Let's find a crystal among 12 crystals of space group Immm that contain oxygen whose band gap is 1.512 eV, within 0.100 eV. We run VASP with PBE on one candidate at a time. We took the structures as relaxed with PBEsol and did not relax them again. The table below gives the mean atomic mass of each candidate, which we know in advance.

```
candidate	mean atomic mass (u)
Hf2GeO6	58.40
SiGeO4	27.45
Ca2Hf4ZnSnO12	58.51
CaHf4Zn2SnO12	59.77
Mg3Cd2O5	37.77
Ti3VO8	26.88
ZrHf2O6	60.47
HfGeSn2O8	51.38
Ti3TaO8	37.71
BaY2MnO5	50.01
BaSr4O5	56.78
Hf2SnO6	63.52
```

Earlier results give a useful rule for crystals of space group Immm that contain oxygen: where the mean atomic mass is higher, the band gap is mostly larger as well. We let this guide the choice. Our first choice is BaSr4O5, and we get 2.544 eV. The result exceeds the target, so a lower mean atomic mass is needed. BaY2MnO5 has 50.01 u and gives 0.000 eV. A straight line through the last two results puts the target at a mean atomic mass of about 54.03 u. Of the crystals left, HfGeSn2O8 comes closest with 51.38 u, and it gives 1.508 eV. This is the crystal we were looking for, so the search ends here.